Finding a crystal with the required maximum zone-centre phonon frequency without LO shift among crystals of space group R3m

The maximum zone-centre phonon frequency without LO shift is to be 292.31 cm⁻¹, within 20.00 cm⁻¹, for one of 14 crystals of space group R3m. Candidates are calculated singly with PET-OMAD-S, using UPET.

For reference, earlier calculations provide the volume per atom of every candidate:

| candidate | volume per atom (Å³) |
|---|---|
| CaSnPN | 17.11 |
| BaSiGe | 27.50 |
| Zn3CdSe3S | 22.89 |
| In5As3P2 | 27.08 |
| SnPb4TeSe4 | 28.95 |
| CdCu4S5 | 18.17 |
| AlGa2In2P5 | 22.26 |
| Y2Al2GaN5 | 13.49 |
| Si6GeSn | 21.86 |
| Ga3In2Sb5 | 30.93 |
| ScInN2 | 14.82 |
| Ta3C2 | 12.59 |
| In5As2P2N | 24.39 |
| NiS | 13.19 |

For crystals of space group R3m, earlier results show the maximum zone-centre phonon frequency without LO shift is mostly lower where the volume per atom is larger. That points the way.

First, CaSnPN: 390.32 cm⁻¹.

Too high. We therefore take Si6GeSn, whose volume per atom is larger (21.86 Å³), and obtain 474.20 cm⁻¹.

The result for Si6GeSn moved away from the target, against the rule of thumb, so the volume per atom is not all that counts. The search continues. Since the value exceeds the target, we choose a larger volume per atom: SnPb4TeSe4 (28.95 Å³), which gives 150.45 cm⁻¹.

A linear estimate from the last two results gives a volume per atom of roughly 25.84 Å³. The closest remaining candidate is In5As3P2, at 27.08 Å³, which gives 318.95 cm⁻¹.

The linear estimate for the volume per atom is about 27.38 Å³. The nearest candidate left is BaSiGe (27.50 Å³), giving 290.79 cm⁻¹.

This is the crystal we were looking for, so the search ends here.